Tuning the maximum zone-centre phonon frequency without LO shift of VC (rock salt) by pressure

The question here is which pressure gives VC (rock salt) a maximum zone-centre phonon frequency without LO shift of 598.65 cm⁻¹, within 4.00 cm⁻¹, and we settled it with PBEsol calculations in VASP 6.6.1. Calculations are available only at 0, 3, 6 and 12 GPa, so the answer is limited to these settings.

The first run, at 0 GPa, gives 571.22 cm⁻¹. With the first run at an extreme setting giving too low a value, there was only one way to go, and 6 GPa was run next, giving 590.89 cm⁻¹. The last step helped but did not go far enough, so 12 GPa, further along, came next and gave 609.36 cm⁻¹. Since the target of 598.65 cm⁻¹ lies between the results for 6 GPa and 12 GPa, which are neighbours among the available settings, and neither is within the tolerance, the search finds no suitable setting. The best is 6 GPa with 590.89 cm⁻¹. A straight line through both results meets the target near 8.5 GPa.